**A target minimum direct gap among crystals that contain arsenic**

Here the target is a minimum direct gap of 0.892 eV, within 0.090 eV. There are 14 crystals that contain arsenic to choose from. We work through them one at a time with MS2 in GPAW.

We start from known values. Earlier calculations give the volume per atom listed here for each candidate.

| candidate | structure | volume per atom (Å³) |
|---|---|---|
| Al3As2P | P3m1 | 22.110 |
| BAsO4 | I-4 | 11.440 |
| KSnAs | P6_3mc | 31.309 |
| BeGeAs2 | I-42d | 19.700 |
| GaAs | zinc blende | 22.990 |
| AlInAsP | P3m1 | 24.078 |
| Al2SbAs | P3m1 | 26.027 |
| ZnSiAs2 | I-42d | 21.347 |
| Al2AsP | R3m | 21.707 |
| In3As2P | P3m1 | 27.282 |
| CaCd2As2 | P-3m1 | 23.797 |
| BaCd2As2 | P-3m1 | 27.146 |
| Al2GaInAs3P | Pm | 23.482 |
| In3AsP2 | P3m1 | 26.473 |

Among crystals that contain arsenic, a larger volume per atom mostly goes with a smaller minimum direct gap. We use this to choose the next candidate. We begin with Al3As2P. It gives 2.838 eV. This is above the target. Next comes In3As2P, whose volume per atom is larger: 27.282 Å³. It gives 0.287 eV. A straight line through the last two results puts the target at a volume per atom of about 26.055 Å³. Of the candidates left, Al2SbAs comes nearest, at 26.027 Å³, and it gave 0.908 eV. So this crystal is the one sought. We stop here.